YScSi2O7 (C2): adjusting biaxial strain in the (001) plane to reach a wanted strain normal to the plane

To see at which biaxial strain in the (001) plane YScSi2O7 (C2) attains a strain normal to the plane of 0.57 %, within 0.10 %, we run a sequence of calculations with PET-OMAD-S in UPET. We should keep in mind that runs can only be made at the following settings: -1, -0.5, +0.5 and +1 %.

We begin at +0.5 % and obtain -0.55 %.

The value so far is too low. Since a crystal that is stretched in a plane usually gets thinner across it, the next setting should lie on the side this indicates, and so we take -0.5 %, which gives 0.55 %. The result is close enough to the target of 0.57 %, and no further runs are needed.